**Picking a crystal by its mean nearest-neighbour distance among crystals of space group C2/m**

Which of these 14 crystals of space group C2/m has a mean nearest-neighbour distance of 1.82 Å, within 0.03 Å? We calculate the mean nearest-neighbour distance one candidate at a time with r2SCAN in VASP.

We already have the mean atomic mass of each candidate, shown below.

```
candidate    mean atomic mass (u)
HfGe3O8                      43.7
Hf4Ti3N7                     68.3
Zr3Si2O10                    32.7
BaAg2SnS4                    75.0
Hf3As2                      137.1
YCN                          38.3
Fe3Ni2AgPt6                 130.3
Na2LaYO4                     42.2
GaInS3                       56.1
Pb3TeSe2                    151.2
Zr3CN2                       52.3
Nb3WO8                       49.2
NiCu6                        62.9
Sc2AlAg3O6                   44.7
```

Earlier results for crystals of space group C2/m show that those with a higher mean atomic mass mostly have a larger mean nearest-neighbour distance. We use this to choose the next candidate.

1. Starting with Fe3Ni2AgPt6, we get 2.63 Å.
2. Too high, which points to a lower mean atomic mass. Zr3CN2, at 52.3 u, gives 2.30 Å.
3. That is too high, so the next pick has a lower mean atomic mass: Zr3Si2O10, at 32.7 u. It gives 1.82 Å.

So this crystal is the one we were looking for.